Calculations with PET-OMAD-S in UPET 0.3.1 are used to find out at which pressure the volume per atom of Li4NbO4 (I4/m) equals 9.40 Å³, within 0.07 Å³. Only the following settings are available for runs: 0, 4, 8, 12 and 16 GPa.

The run at 16 GPa comes first and gives 9.09 Å³. The value so far is too low. Since pressure lowers the volume per atom, the next setting should be 12 GPa. The run at 12 GPa gives 9.37 Å³. With 9.37 Å³ at 12 GPa, the target is met. In total we needed two runs.